The task is to pick from 12 crystals that contain antimony the one whose volume per atom is 24.17 Å³, to within 0.70 Å³. Each candidate in turn is calculated with rVV10, using Quantum ESPRESSO. As a guide, here is the known mean atomic mass of every candidate.

```json
[
  {"candidate": "B2SbN", "structure": "P-3m1", "mean atomic mass (u)": 39.35},
  {"candidate": "InBSb2", "structure": "P3m1", "mean atomic mass (u)": 92.29},
  {"candidate": "GaInSb2", "structure": "P3m1", "mean atomic mass (u)": 107.02},
  {"candidate": "GeSb2S4", "structure": "R3m", "mean atomic mass (u)": 63.48},
  {"candidate": "Li3Sb", "structure": "Fm-3m", "mean atomic mass (u)": 35.65},
  {"candidate": "AlGe2SbTe5", "structure": "P3m1", "mean atomic mass (u)": 103.56},
  {"candidate": "Ga3GeSbSe7", "structure": "P3m1", "mean atomic mass (u)": 79.70},
  {"candidate": "SnBiSbTe4", "structure": "R3m", "mean atomic mass (u)": 137.12},
  {"candidate": "ScSn2SbTe5", "structure": "P3m1", "mean atomic mass (u)": 115.79},
  {"candidate": "ScSn2SbSe5", "structure": "P3m1", "mean atomic mass (u)": 88.78},
  {"candidate": "LaSb", "structure": "rock salt", "mean atomic mass (u)": 130.34},
  {"candidate": "Sc3GeSbSe7", "structure": "P3m1", "mean atomic mass (u)": 73.50}
]
```

In crystals that contain antimony, a higher mean atomic mass tends to come with a larger volume per atom. Earlier results show this, and it steers the next pick.

First comes LaSb, with a result of 35.59 Å³.

That is too high. So we take a crystal with a lower mean atomic mass: Sc3GeSbSe7, at 73.50 u. It gives 25.36 Å³.

Assuming a straight line through the last two results, the target lies at a mean atomic mass of about 66.89 u. We pick GeSb2S4, whose mean atomic mass of 63.48 u is closest, and get 24.25 Å³.

This crystal fits. No further candidate is needed.